Among 8 crystals of space group P6_3/mmc, one with a density of 8.54 g/cm³, within 0.20 g/cm³, is sought. The density is calculated for one candidate at a time at the N12 level with VASP 6.6.1.

For every candidate, the mean atomic mass is already available and is listed below.

```
candidate  mean atomic mass (u)
Pt                       195.08
InAuO2                    85.95
BaPdO3                    58.35
SrO                       51.81
BaPdSe3                   96.13
Ge                        72.63
LuAuO2                   100.98
BaPdS3                    67.99
```

Among crystals of space group P6_3/mmc, a higher density has mostly been found together with a higher mean atomic mass in earlier work. The selection is guided accordingly. For LuAuO2, chosen as the starting candidate, the density is found to be 10.80 g/cm³. A lower mean atomic mass is sought next because the value is too high, and Ge, with a mean atomic mass of 72.63 u, gives 5.28 g/cm³. From a straight line through the two most recent results, a mean atomic mass of about 89.37 u is expected to meet the target. InAuO2 (85.95 u) comes closest among those left and gives 9.76 g/cm³. The search was concluded without a match. Based on the results obtained and the selection rule applied, the sought crystal is expected to have a mean atomic mass between 72.63 u and 85.95 u, but no untried candidate falls within this interval. The closest result, 9.76 g/cm³, was obtained for InAuO2.